At which biaxial strain in the (0001) plane does the mean nearest-neighbour distance of Ga4Te3S (P3m1) come to 2.511 Å? We accept results within 0.001 Å. The calculations use PET-OMat-S+D3(BJ) in UPET 0.3.1. Only the following settings are possible for the runs: -3, -2, -1 and 0 %.

We begin with a run at 0 %. It gives 2.526 Å. The value so far is too high. We know that stretching a crystal usually moves its atoms apart. So the next run used −1 %. It gave 2.518 Å.

Fitting a straight line to the last two runs, we expect the target at about −1.9 %. We run at −2 %, as close as we can get. The result is 2.511 Å. This result is within the tolerance. The search took three runs in total.